The goal is a band gap of 0.168 eV for InAs (zinc blende), within 0.010 eV, by adjusting the pressure. The runs below were done with r2SCAN in VASP. Only the following settings can be run: 1, 2, 3 and 4 GPa.

Starting at 4 GPa, the calculation gives 0.413 eV. At an end of the range, the first value was too high. There is nothing further out to try, so the search steps inward to 2 GPa, where the value is 0.257 eV.

The linear estimate from the last two runs is about 0.9 GPa. The nearest setting I can use is 1 GPa, and it gives 0.171 eV. That falls within the tolerance around the target, which ends the search.